For SiS2 (Ibam), we want the biaxial strain in the (100) plane that gives a mean nearest-neighbour distance of 2.148 Å within 0.001 Å. Calculations with PBE+D3(BJ) in GPAW settle this. Runs are possible only at the following settings: -2.4, -1.2, 0, +1.2 and +2.4 %.

Starting at 0 %, we get 2.145 Å. Because stretching a crystal usually moves its atoms apart, a value that is too low calls for +2.4 % next. This run gives 2.155 Å. A straight line through the last two runs reaches the target at about +0.7 %. The nearest available setting is +1.2 %, which gives 2.150 Å. No setting meets the target of 2.148 Å. The neighbouring settings 0 % and +1.2 % give results on either side of it, but neither falls within the tolerance. The closer one is +1.2 %, with 2.150 Å. A straight line between the two results reaches the target at about +0.7 %.